Of 10 crystals of space group P1 that contain sulfur, one is sought whose formation energy is -1.298 eV/atom, within 0.060 eV/atom. Runs use r2SCAN+D3(BJ) in VASP 6.6.1, one candidate after another.

From earlier calculations, the candidates have the following values of volume per atom.

| candidate | volume per atom (Å³) |
|---|---|
| In4SeS3 | 24.6 |
| GeSnSe2S2 | 27.8 |
| BiSb5Te3Se4S2 | 28.6 |
| TaNbS4 | 19.4 |
| Hf4TeSe3S4 | 24.7 |
| P8Se11S | 24.9 |
| ZrSn3Se3S5 | 24.3 |
| ZrHfS4 | 22.4 |
| Ge3SnSe4S4 | 27.1 |
| Si2Sb2TeS5 | 25.0 |

Among crystals of space group P1 that contain sulfur, a larger volume per atom has mostly gone with a higher formation energy in earlier results. The search uses this as a guide, within crystals of space group P1 that contain sulfur.

Starting with P8Se11S, the result is -0.082 eV/atom.

Too high. The next candidate should have a smaller volume per atom, so TaNbS4 (19.4 Å³) is tried. It gives -1.268 eV/atom.

This is the crystal in question, and the search ends.